### Cu (fcc): finding the pressure that gives the wanted lattice parameter a

Using PBE+D3(BJ) in GPAW, I searched for the pressure at which Cu (fcc) has a lattice parameter a of 3.508 Å, to within 0.003 Å. The available runs cover 0, 2.5, 5, 7.5 and 10 GPa and nothing in between.

I start at 2.5 GPa and get 3.552 Å. At this point the value was too high, and it is known that pressure usually shortens the lattice parameters. Following that, I tried 5 GPa, which gave 3.536 Å.

Drawing a straight line through the last two results puts the target at about 9.4 GPa. At 10 GPa, the nearest setting I can use, the result is 3.507 Å. This lies close enough to the target of 3.508 Å, and I stopped after three runs.

All runs described above are listed below in the order I made them.

| pressure (GPa) | a (Å) |
|---|---|
| 2.5 | 3.552 |
| 5 | 3.536 |
| 10 | 3.507 |